Choice of a crystal with a prescribed band gap from crystals of space group R3m

Which of 15 crystals of space group R3m comes to a band gap of 1.7 eV, within 0.1 eV? Calculations with rSCAN in GPAW 26.7.0, made one candidate at a time, answer this. I list below the volume per atom of the candidates, as known from earlier calculations.

| candidate | volume per atom (Å³) |
|---|---|
| Al2AsP | 21.649 |
| ZnHgTeSe | 28.938 |
| SrLi4TeC | 18.154 |
| MgHgTeSe | 31.079 |
| In2AsP | 26.929 |
| KNbSe3 | 27.635 |
| GaBP2 | 16.017 |
| AlAuN2 | 12.476 |
| GaAlN2 | 11.062 |
| CdHgTeSe | 32.199 |
| NaAgIBr | 28.297 |
| GaSbAs2 | 29.863 |
| InBN2 | 10.469 |
| AlBN2 | 8.180 |
| Ga2AsP | 21.696 |

Earlier results for crystals of space group R3m show that those with a larger volume per atom mostly have a smaller band gap, and I used this to guide the choice.

I began with AlBN2, which gave 3.8 eV. To bring the value down, I chose Ga2AsP, whose volume per atom is larger at 21.696 Å³. Its result was 1.4 eV. A straight line through the last two results put the target at a volume per atom of about 20.007 Å³. Of the remaining candidates, Al2AsP came nearest (21.649 Å³) and gave 1.7 eV. Its value matches the target of 1.7 eV within the tolerance, so this is the crystal I was looking for.